## Selection among crystals of three elements by band gap

From a set of 13 crystals of three elements, a crystal with a band gap of 0.55 eV is sought, with a tolerance of 0.05 eV. The band gap is computed for one candidate at a time using PBE in FLEUR. Each candidate is listed below together with its mean atomic mass, which is already known.

```
candidate  structure  mean atomic mass (u)
TiCu2Au        F-43m                  93.0
GaIn3O6          R-3                  51.0
HgPb2Se3        Immm                 142.0
Si2Ge3Sn7       P3m1                  92.1
TaNbCo4        F-43m                  84.9
Cd4HgS5        I-4m2                  81.1
Zn2TeS         P-4m2                  72.6
SrHfO3        I4/mcm                  62.8
Al5Cu3Au2       C2/m                  71.9
SiSnC2          P3m1                  42.7
TiSnS4         I-4m2                  49.1
Ge4TeSe3         R3m                  81.9
NaYBi         I4/mmm                 107.0
```

Earlier results for crystals of three elements show that those with a higher mean atomic mass mostly have a smaller band gap. This relation is used to guide the choice of candidates.

For Si2Ge3Sn7, the first crystal considered, the calculation gives 0.00 eV. Being below the target, this result points to a crystal with a lower mean atomic mass. Cd4HgS5, whose mean atomic mass is 81.1 u, gives 0.66 eV. From the last two results, a linear estimate indicates a mean atomic mass of approximately 82.9 u. The next candidate is therefore Ge4TeSe3 (81.9 u), with the result 0.32 eV. The search ends without a match. Based on the results so far and the rule that guided the search, the wanted crystal should have a mean atomic mass between 81.1 u and 81.9 u, but none of the remaining candidates falls in that interval. After three runs, the closest result was that of Cd4HgS5, at 0.66 eV.